## A target elastic constant C13 among crystals of space group P6_3/m

Using PET-OMAD-S in UPET 0.3.1, we calculate the elastic constant C13 of 8 crystals of space group P6_3/m one at a time until one reaches 32.6 GPa, within 3.0 GPa. The following table gives the volume per atom of every candidate, as found in earlier calculations.

| candidate | volume per atom (Å³) |
|---|---|
| Sn3N4 | 16.59 |
| Si3Sb4 | 31.20 |
| Ge3N4 | 12.37 |
| Si3N4 | 10.49 |
| Sn3P4 | 28.56 |
| InMo3S3 | 19.00 |
| InMo3Te3 | 24.69 |
| LaCl3 | 27.31 |

Since earlier results for crystals of space group P6_3/m show that a larger volume per atom mostly comes with a lower elastic constant C13, we choose the next candidate with this in mind.

Si3N4 is calculated first, and its elastic constant C13 is 116.7 GPa. Since the result is above the target, we turn to a crystal with a larger volume per atom, namely LaCl3 (27.31 Å³). It gives 21.6 GPa. A linear estimate based on the last two results gives a volume per atom of about 25.36 Å³, and InMo3Te3, with 24.69 Å³, is closest among the remaining candidates. Its result is 18.8 GPa. The result for InMo3Te3 moved away from the target, against the rule of thumb, so the volume per atom is not all that counts. The search continues nonetheless. Since the result is below the target, we turn to a crystal with a smaller volume per atom, namely InMo3S3 (19.00 Å³). It gives 32.0 GPa. We have therefore found the crystal in question and can stop here.